## Matching a wanted volume per atom among crystals that contain magnesium

Can one of 13 crystals that contain magnesium reach a volume per atom of 14.2 Å³? A match within 0.9 Å³ counts. We test candidates one after another with PET-MAD-S 1.6, run in UPET 0.3.1.

We already know the mean atomic mass of all candidates. Here it is.

| candidate | mean atomic mass (u) |
|---|---|
| MgHfIn2O6 (P-3m1) | 52.84 |
| MgSiAs2O8 (Amm2) | 27.52 |
| MgCd5Se6 (P3m1) | 88.35 |
| MgZnTl2H6 (Fm-3m) | 50.45 |
| MgZn5Cd2Te8 (P3m1) | 99.80 |
| MgIn2SnAs4 (Aem2) | 84.04 |
| MgPb3Te2Se2 (R3m) | 132.38 |
| Mg2SeS (P3m1) | 39.91 |
| MgInTe2I (P2/m) | 104.25 |
| MgRu6As2P2 (Amm2) | 76.59 |
| Ba2MgI2Cl4 (I4/mmm) | 77.17 |
| MgIn2O4 (spinel) | 45.42 |
| MgZnO2 (P3m1) | 30.42 |

Earlier results give a useful hint, at least for crystals that contain magnesium. The mean atomic masses and volumes per atom mostly move together. So a candidate with a higher mean atomic mass likely has a larger volume per atom.

For MgCd5Se6, the first candidate, the volume per atom is 28.4 Å³. Too high. MgIn2O4 has a lower mean atomic mass, namely 45.42 u, so it comes next. It gives 12.7 Å³. A linear estimate puts the ideal mean atomic mass at about 49.52 u. Among those left, MgZnTl2H6 is nearest with 50.45 u. It gives 12.3 Å³. This goes the wrong way. MgZnTl2H6 did not follow the trend, which shows that the mean atomic mass alone does not decide. We continue. To bring the value up, we need a higher mean atomic mass. MgHfIn2O6 has 52.84 u and gives 12.7 Å³. That is too low. So the next crystal should have a higher mean atomic mass. We pick MgRu6As2P2, with 76.59 u. It gives 14.3 Å³. The result is within the tolerance of the target value. This crystal is the answer.